For GaInSb2 (P3m1), the goal is a mean nearest-neighbour distance of 2.6634 Å within 0.0008 Å, and LDA calculations in CP2K 2026.2 are used to find the strain along [11-20] under uniaxial stress that achieves it. Because the runs could be performed only at -3.6, -2.4, -1.2 and 0 %, the search for the wanted value is restricted to these settings.

At 0 %, the initial run gives 2.6748 Å. The value so far was too high. Because stretching a crystal usually moves its atoms apart, the next run used -2.4 %, which gave 2.6639 Å. The value is therefore acceptable, and the search concludes after two runs in total.